The search concerns 13 crystals of space group P2_1/m that contain germanium, and the goal is a density of 8.784 g/cm³, within 0.300 g/cm³. With PBEsol in VASP 6.6.1, the candidates are calculated one at a time. Each candidate's mean atomic mass is known beforehand and appears in the table below.

\begin{tabular}{lr}
\hline
candidate & mean atomic mass (u) \\
\hline
HgGeSe & 117.40 \\
HfSiGeN4 & 47.89 \\
NiRuGe2 & 76.26 \\
Si2GeSn & 61.88 \\
NiPtGe2 & 99.76 \\
Pt4Si3Ge & 117.15 \\
Ni4Si3Ge & 48.96 \\
GeSn2N4 & 52.30 \\
SiGe2P4 & 42.46 \\
Ni2SiGe & 54.53 \\
Pd4SiGe3 & 83.96 \\
Pd4Si3Ge & 72.82 \\
Ru2SiGe & 75.71 \\
\hline
\end{tabular}

Earlier results for crystals of space group P2_1/m that contain germanium show that those with a higher mean atomic mass mostly have a higher density. This trend guides the choice of candidates. We begin with NiRuGe2, which gives 9.113 g/cm³. Since the value exceeds the target, the search moves to Pd4Si3Ge, whose mean atomic mass of 72.82 u is lower. Its result is 8.134 g/cm³. Since the value falls short of the target, the search moves to Ru2SiGe, whose mean atomic mass of 75.71 u is higher. Its result is 9.052 g/cm³. Here the target of 8.784 g/cm³ is met, and the crystal in question has been found after three runs.